### Finding the thickness of a film with (10-10) faces that gives CdSe (wurtzite) a chosen minimum direct gap

We want to find the thickness of a film with (10-10) faces at which CdSe (wurtzite) has a minimum direct gap of 1.31 eV, with a tolerance of 0.04 eV. To do this, we run PBEsol calculations in GPAW at several settings. The calculations can only be run at the following settings: 3.7, 7.4, 11.2 and 14.9 Å.

To start, we try 14.9 Å, which gives 0.99 eV.

We started at the edge of the range of settings. That result was too low, which left only the settings on one side as candidates. Of these, 7.4 Å came next, with a result of 1.30 eV.

At 7.4 Å we get 1.30 eV, close enough to 1.31 eV, so the search ends after two runs.